# Searching among sheets that contain sulfur for a given electron affinity

Which of 12 sheets that contain sulfur has an electron affinity of 6.037 eV, within 0.060 eV? To find out, the electron affinity is calculated with HSE06 in VASP for one candidate at a time. The structures used here are those obtained from a preceding relaxation with r2SCAN. The table that follows lists the band gap of each candidate, taken from earlier calculations.

| candidate | band gap (eV) |
|---|---|
| Ti2W2MoS10 | 0.46 |
| HfPtS4 | 1.69 |
| Hf3SnSe2S6 | 0.90 |
| TiPt2TeSe4S | 0.75 |
| Sc2Sn2S5 | 0.60 |
| Sc2Pb2S5 | 1.16 |
| ZrSnS4 | 1.19 |
| Ge2Bi2S5 | 1.18 |
| Zr2HfTiS8 | 1.66 |
| Hf2SeS3 | 1.82 |
| CrAsS4 | 1.65 |
| PtS2 | 2.67 |

Among sheets that contain sulfur, a larger band gap has mostly gone together with a smaller electron affinity in earlier results, and the search makes use of this.

The search starts with Hf2SeS3. Its electron affinity is 4.795 eV.

This is too low, so a crystal with a smaller band gap comes next: Ti2W2MoS10, with 0.46 eV. It gives 6.040 eV.

Since this falls within the tolerance, the search is complete and this crystal is the answer.